The question was at which strain along [001] under uniaxial stress the mean nearest-neighbour distance of SiGe3 (C2/m) reaches 2.433 Å, within 0.001 Å. It was answered by calculations with MACE-MPA-0 in MACE. Calculations are restricted to the settings 0, +1, +2 and +3 %, and no others can be run.

A first run was made at 0 % and gave 2.423 Å. The run so far gave a value that is too low, and stretching a crystal usually moves its atoms apart. This points towards +1 %, which was run next and gave 2.428 Å. A straight line through the last two results gives about +2.0 % for the target. The nearest available setting is +2 %, which gave 2.433 Å. This agrees with the target of 2.433 Å within the tolerance. In total, three runs were made.